### Screening crystals that contain oxygen by mean nearest-neighbour distance

Among 11 crystals that contain oxygen, I looked for one with a mean nearest-neighbour distance of 1.9754 Å to within 0.0090 Å, running PET-MAD-S 1.6 in UPET 0.3.1 on one candidate after the other.

The table below gives the known mean atomic mass of each candidate.

```
candidate  structure  mean atomic mass (u)
Ba2H3NO6       P-62m                    32
Ba2ZrPbO6      Fm-3m                    67
ZrSnO4         P-4m2                    46
TiZnO3           R3c                    32
HfWO4             Pc                    71
SiGeO4          Pmmm                    27
Lu2ZnO4       I4/mmm                    68
HfGeO4        I4_1/a                    53
La2Ti2O7      Cmc2_1                    44
HfTi2WO8          Cm                    49
WO3        ReO3 type                    58
```

Earlier results for crystals that contain oxygen show that those with a higher mean atomic mass mostly have a larger mean nearest-neighbour distance. That guides the choice of the next candidate.

First up is ZrSnO4. Its mean nearest-neighbour distance comes out at 2.0456 Å. Too high. The next candidate is La2Ti2O7, whose mean atomic mass is lower at 44 u, and it gives 1.9755 Å. This is close enough to 1.9754 Å, and the search ends here after two runs.